Which of 10 crystals of four elements has a band gap of 1.62 eV within 0.07 eV? Candidates are calculated one at a time with PBE in Quantum ESPRESSO. Formation energy for each candidate, from earlier calculations:

| candidate | structure | formation energy (eV/atom) |
|---|---|---|
| LuScAl2O6 | P4/mmm | -2.9679 |
| Pb4Te2SeS | Pm | -0.4588 |
| Ti2V2PdSi3 | Pm | -0.4595 |
| HfTa3Si2Ge2 | Pm | -0.3150 |
| LaTaSn2O6 | C2/m | -2.2733 |
| Mg2Zn3CdO6 | P31m | -1.7462 |
| Sr6BiSbN2 | Fm-3m | -0.9073 |
| NiPt2IrSi4 | Pm | -0.6393 |
| V3GeS4O | P-6m2 | -0.5925 |
| RbRu2SbO6 | P4/mmm | -0.9593 |

Earlier results for crystals of four elements show that a higher formation energy mostly goes with a smaller band gap. This guides the choice among crystals of four elements.

1. The first candidate is HfTa3Si2Ge2, with a band gap of 0.00 eV.
2. To raise the value, a crystal with a lower formation energy is taken: LaTaSn2O6, at -2.2733 eV/atom. Its result is 1.67 eV.

This crystal meets the target of 1.62 eV within tolerance. The search ends after two runs.